The question for TaVN2 (P-6m2) is at which pressure its lattice parameter c reaches 5.4996 Å, within 0.0020 Å. We answer it with SCAN calculations in VASP 6.6.1. We cannot choose the setting freely, because runs are possible only at 0, 3, 6 and 12 GPa.

We start at 0 GPa and obtain 5.5136 Å. Our current result is too high. We know from physics that pressure usually shortens the lattice parameters. This points to 3 GPa as the next setting, and the calculation gives 5.5005 Å. With this value inside the tolerance, the search is complete after two runs.